### A search over crystals of three elements for a given band gap

Among 9 crystals of three elements, I looked for one with a band gap of 2.931 eV to within 0.100 eV. The calculations were done with PBE+U in SIESTA, one candidate at a time. Before these calculations, the structures had been relaxed with PBE. Here are the candidates with their mean atomic masses, which are known in advance:

```json
[
  {"candidate": "KNiF3 (cubic perovskite)", "mean atomic mass (u)": 31.0},
  {"candidate": "HfTiO4 (P2_1)", "mean atomic mass (u)": 48.4},
  {"candidate": "HfTi3O8 (Cmmm)", "mean atomic mass (u)": 37.5},
  {"candidate": "MnCO3 (R-3c)", "mean atomic mass (u)": 23.0},
  {"candidate": "NaCu7O4 (C2/m)", "mean atomic mass (u)": 44.3},
  {"candidate": "YVO4 (I4_1/a)", "mean atomic mass (u)": 34.0},
  {"candidate": "Zr3TiS8 (Amm2)", "mean atomic mass (u)": 48.2},
  {"candidate": "TiGeO4 (Pmn2_1)", "mean atomic mass (u)": 30.7},
  {"candidate": "Mg2Ti3O8 (C2/m)", "mean atomic mass (u)": 24.6}
]
```

For crystals of three elements, earlier results suggest that the mean atomic mass and the band gap mostly move in opposite directions: a higher mean atomic mass tends to mean a smaller band gap. I chose the candidates with this in mind.

The first calculation, for HfTi3O8, gave 2.224 eV. That is too low, so the next candidate has a lower mean atomic mass: TiGeO4, with 30.7 u. It gave 1.750 eV. Against the rule of thumb, TiGeO4 took the result further from the target. So the mean atomic mass is only part of the picture, and the search continues. Since the result is below the target, I moved to a lower mean atomic mass and took MnCO3 (23.0 u), which gave 3.979 eV. The linear estimate from the last two results is a mean atomic mass of about 26.6 u. The remaining candidate nearest to that is Mg2Ti3O8, at 24.6 u, and it gave 2.892 eV. That matches the target of 2.931 eV within the tolerance, so this is the crystal I was looking for. It took four runs to find it.